## Minimum optical phonon frequency of ScB2 (P6/mmm) as a function of pressure

The aim is to set the pressure so that ScB2 (P6/mmm) reaches a minimum optical phonon frequency of 466 cm⁻¹, to within 3 cm⁻¹. Calculations with PET-OMAD-S in UPET are used for this. The available settings are 0, 5, 10, 15 and 20 GPa. No others can be run.

To begin, we take 20 GPa. This yields 481 cm⁻¹. Starting at an extreme setting gave a value that was too high. Only one direction is now open. The next run uses 15 GPa and returns 465 cm⁻¹. This is within the tolerance, so the search ends. An interpolation between the runs puts the exact value of 466 cm⁻¹ at roughly 15.31 GPa.